## A search among films that contain yttrium for a target band gap

This section searches 14 films that contain yttrium for one whose band gap equals 2.301 eV, allowing a deviation of 0.100 eV. Each candidate is calculated separately in Quantum ESPRESSO 7.5 with PBEsol.

Earlier calculations provide the mean nearest-neighbour distance for every candidate. These values are collected below.

<table>
<tr><th>candidate</th><th>crystal structure</th><th>film</th><th>mean nearest-neighbour distance (Å)</th></tr>
<tr><td>Y2ScAlO6(11-20)</td><td>–</td><td>8 Å, O at the surface</td><td>1.965</td></tr>
<tr><td>Y2ScInN4(11-20)</td><td>R3m</td><td>6.7 Å</td><td>2.157</td></tr>
<tr><td>YSc(11-20)</td><td>WC type</td><td>3.4 Å</td><td>3.213</td></tr>
<tr><td>YMnO3(100)</td><td>Pnma</td><td>5.6 Å</td><td>1.941</td></tr>
<tr><td>Ba2YNbO6(110)</td><td>Fm-3m</td><td>8.9 Å</td><td>2.146</td></tr>
<tr><td>YOF(100)</td><td>P4/nmm</td><td>5.7 Å</td><td>2.225</td></tr>
<tr><td>YS(001)</td><td>rock salt</td><td>8.2 Å</td><td>2.647</td></tr>
<tr><td>YMgAu2(110)</td><td>–</td><td>9 Å, Y at the surface</td><td>2.840</td></tr>
<tr><td>Y2AlGaN4(010)</td><td>Cm</td><td>3.5 Å</td><td>1.898</td></tr>
<tr><td>YTaO4(010)</td><td>P2/c</td><td>16.3 Å</td><td>1.965</td></tr>
<tr><td>CaYSi2(001)</td><td>–</td><td>8 Å, Y at the surface</td><td>2.725</td></tr>
<tr><td>YNbO4(010)</td><td>C2/c</td><td>10.9 Å</td><td>1.927</td></tr>
<tr><td>YMgRu(010)</td><td>Cmcm</td><td>4.5 Å</td><td>2.726</td></tr>
<tr><td>LaY3O6(010)</td><td>Cm</td><td>7.3 Å</td><td>2.193</td></tr>
</table>

Among films that contain yttrium, a larger mean nearest-neighbour distance has generally been found to accompany a smaller band gap in earlier results. The selection of candidates is guided accordingly.

Starting with YMgRu(010), the calculated band gap is 0.000 eV.

To raise the result, a candidate with a smaller mean nearest-neighbour distance is selected, namely Ba2YNbO6(110) (2.146 Å). It yields 2.360 eV.

Ba2YNbO6(110) meets the target with 2.360 eV, after two runs.